This part looks for a crystal among 10 films that contain antimony whose ionisation energy is 4.77 eV, with a tolerance of 0.10 eV. Candidates are calculated one after the other with PBEsol, using Quantum ESPRESSO 7.5.

The band gap of each candidate is already known from earlier calculations and is listed in the table below.

```
candidate           crystal structure    film  band gap (eV)
Li2NbSbO6(010)                   Amm2  10.0 Å            1.4
Al2B2SbAs3(010)                    Cm   3.7 Å            1.3
Al2Ga3SbAs4(11-20)                R3m   4.1 Å            1.6
Ga4CdSb4S(11-20)                  R3m   8.6 Å            0.8
Li2TaSbO6(11-20)                  R-3  10.3 Å            2.3
SrCdSbF(100)                   P4/nmm   6.6 Å            0.1
Ga2SbAs(11-20)                    R3m   4.2 Å            1.2
Sb2TeSeS(010)                  P2_1/m   8.1 Å            1.1
GaIn4SbAs4(11-20)                 R3m   6.5 Å            0.3
AlGa4Sb2As3(11-20)                R3m   4.1 Å            1.4
```

For films that contain antimony, previous calculations suggest that a larger band gap usually goes together with a higher ionisation energy. The search made use of this trend.

1. Starting with Al2B2SbAs3(010), the ionisation energy comes out as 5.27 eV.
2. This is too high, so the next candidate has a smaller band gap: Sb2TeSeS(010), with 1.1 eV. It gives 4.97 eV.
3. The result lies above the target, so Ga4CdSb4S(11-20) is tried next, as its band gap is smaller (0.8 eV). It gives 4.78 eV.

This is within the tolerance of the target, so this crystal is the one that was looked for.